Which of these 11 films that contain arsenic has an electron affinity of 4.33 eV, within 0.03 eV? The electron affinity is calculated for one candidate at a time with HSEsol in VASP. The crystal structures were relaxed beforehand with PBE. Here is the band gap of each candidate, from earlier calculations.

| candidate | crystal structure | film | band gap (eV) |
|---|---|---|---|
| ZnSnAs2(11-20) | P3m1 | 6.3 Å | 0.50 |
| In3SbAsP(11-20) | P3m1 | 6.6 Å | 1.03 |
| GaInAs2(11-20) | R3m | 8.4 Å | 1.52 |
| GaIn2SbAs2(11-20) | P3m1 | 8.8 Å | 1.35 |
| B2SbAs(11-20) | P3m1 | 7.1 Å | 1.42 |
| Al2SbAs(11-20) | P3m1 | 8.4 Å | 1.93 |
| Ga2SbAs(11-20) | P3m1 | 8.4 Å | 1.63 |
| AlGaSbAs(11-20) | P3m1 | 4.2 Å | 2.27 |
| InAs(110) | zinc blende | 8.7 Å | 1.35 |
| Al5As3P2(11-20) | R3m | 8.0 Å | 1.88 |
| Ga4InAs5(100) | Imm2 | 8.3 Å | 1.67 |

The choice is guided by earlier results for films that contain arsenic. There, crystals with a larger band gap mostly had a smaller electron affinity. For Ga4InAs5(100), the first candidate, the calculation gives 3.77 eV. That is below the target. A crystal with a smaller band gap should help, so GaIn2SbAs2(11-20) (1.35 eV) is next, giving 3.92 eV. Since the result is too low, we turn to In3SbAsP(11-20), which has a smaller band gap (1.03 eV). It gives 4.34 eV. Found it after three runs. The search ends.